At what thickness of a film with (11-20) faces does the surface energy of Al3Ir (P6_3/mmc) reach 1.20 J/m², to within 0.01 J/m²? We answer this with calculations using PBE in Quantum ESPRESSO. The settings at which a run can be made are 4.3, 6.4, 8.6 and 10.7 Å, and none besides.

At 4.3 Å the calculation gives 1.34 J/m². The opening run, at an extreme setting, gave too high a value. That leaves settings on a single side. Next is 6.4 Å, with a result of 1.28 J/m².

Not far enough yet, although the direction is right. A run further on, at 8.6 Å, returns 1.23 J/m². The last step went the right way but not far enough, so we go further, to 10.7 Å. This gives 1.20 J/m². This meets the target of 1.20 J/m² within the tolerance, and the search ends after four runs.